We are looking for a crystal with a Young's modulus of 86 GPa, give or take 6 GPa, among 17 crystals of three elements. Each candidate is calculated in turn with PET-MAD-S 1.6+D3(BJ), using UPET 0.3.1. From earlier work, the volume per atom of each candidate is as follows.

| candidate | structure | volume per atom (Å³) |
|---|---|---|
| AsTeI | P3m1 | 32.0 |
| Hg4Se3S | Cm | 26.7 |
| LiC2N3 | Cmcm | 11.1 |
| Al7GaP8 | R3m | 20.2 |
| GaInS2 | Pm | 23.6 |
| La2Br5Cl | Pm | 30.0 |
| Zn3HgS4 | P3m1 | 20.7 |
| W2TeSe3 | P-6m2 | 21.8 |
| AlIn4As5 | R3m | 26.9 |
| Mg3WO6 | R-3 | 10.8 |
| Ga4Te3Se | P-6m2 | 28.7 |
| BaSrF4 | P4/nmm | 17.8 |
| TaNbSb2 | Imm2 | 21.0 |
| PTeI | P3m1 | 29.6 |
| ZrSiC2 | P6_3mc | 13.3 |
| B2PN | P-4m2 | 8.5 |
| Ga2CdS4 | spinel | 19.9 |

Among crystals of three elements, a larger volume per atom has mostly gone with a lower Young's modulus in earlier results. The search uses this as a guide. The first candidate is Ga4Te3Se, and its Young's modulus comes out as 43 GPa. That is too low, so a crystal with a smaller volume per atom is next: Hg4Se3S, whose volume per atom is 26.7 Å³. It gives 27 GPa. Against expectation, Hg4Se3S lands further from the target. Volume per atom is evidently not the only factor, and the search continues. Since that is too low, GaInS2 is run next for its smaller volume per atom (23.6 Å³). It gives 50 GPa. Linear estimate from the last two results: a volume per atom of about 18.7 Å³. The closest remaining candidate is BaSrF4, at 17.8 Å³, which gives 82 GPa. That matches the target of 86 GPa. Search closed after four runs.